This entry tracks the search for the biaxial strain in the (001) plane that brings the density of TiW (Cmmm) to 11.852 g/cm³, within 0.020 g/cm³, using PET-OMat-S calculations in UPET. Keep in mind that results exist only at -2, -1, 0, +1 and +2 %.

At +2 %, the first result is 11.702 g/cm³.

The value so far is too low. Since stretching a crystal usually lowers its density, the next setting to try is 0 %, which gives 11.858 g/cm³. It is within the tolerance, so the search is done after two runs.